# Determination of the share of P replaced by Sb that gives AlInAsP (P3m1) a specified band gap

To establish the share of P replaced by Sb that gives AlInAsP (P3m1) a band gap of 1.24 eV, within 0.05 eV, a series of HSE06 calculations is run in VASP. The underlying structures are those obtained from an earlier relaxation with PBEsol. Calculations are available only at 0, 33.3, 66.7 and 100 %.

Initially, a run is made at 100 %. It returns 0.72 eV.
A value that is too low at the very edge of the range leaves only one direction open. Accordingly, 33.3 % is tried next, with a result of 1.61 eV.
The last two results, joined by a straight line, point to about 61 %. The nearest available setting is used, at 66.7 %, and gives 1.24 eV.
With this result inside the tolerance, the search is complete after three runs.